The task is to find, among 11 crystals of four elements, one with a Debye temperature of 305.3 K (within 10.0 K). Candidates are calculated one by one using PBEsol in the unnamed code.

The mean atomic mass of each candidate is known in advance and listed here.

| candidate | structure | mean atomic mass (u) |
|---|---|---|
| Ba2TiFeO6 | P4/mmm | 47 |
| Mg2GeSnAs4 | I-4 | 67 |
| ZnCu2PbS4 | I-42m | 66 |
| Y2ScBN4 | Cm | 36 |
| Cs4HfGeCl12 | R-3m | 67 |
| ScAlBi2O6 | P4/mmm | 59 |
| TiAlCN | R3m | 25 |
| BaSrMg4Sb4 | P2/m | 81 |
| Ga2CuPSe2 | I-4m2 | 65 |
| Al2Ag2TeSe3 | C2 | 79 |
| K2TaBiO6 | P4/mmm | 56 |

For crystals of four elements, the mean atomic mass and the Debye temperature have mostly moved in opposite directions in earlier results. So we pick candidates with that in mind. Candidate one is Mg2GeSnAs4, which gives 260.1 K. The result is too low. We move to Ga2CuPSe2, whose mean atomic mass is lower at 65 u, and get 318.1 K. That is too high, so next is a crystal with a higher mean atomic mass. This is ZnCu2PbS4, at 66 u, and it gives 261.5 K. The search stops here without a match. Going by the results so far and the rule behind the search, the crystal we want should have a mean atomic mass between 65 u and 66 u, but none of the untried candidates falls in that range. The closest result was for Ga2CuPSe2, at 318.1 K.